# Which biaxial strain in the (001) plane gives ThAu (Cmcm) the wanted mean nearest-neighbour distance

The task was to set the biaxial strain in the (001) plane so that ThAu (Cmcm) had a mean nearest-neighbour distance of 3.0052 Å, within 0.0030 Å. Calculations with r2SCAN in the unnamed plane-wave code answered it. We could run the calculations at -3, -1.5, 0, +1.5 and +3 % and at no other settings.

First we tried 0 %. That gave 3.0185 Å. This was too high. With one run only, the direction was unknown. A run at -3 % gave 3.0500 Å. Fitting a straight line to the last two points gave about +1.3 %. At +1.5 %, the nearest available setting, the value was 3.0066 Å. The target was 3.0052 Å, and this result fell within the tolerance. The search ended.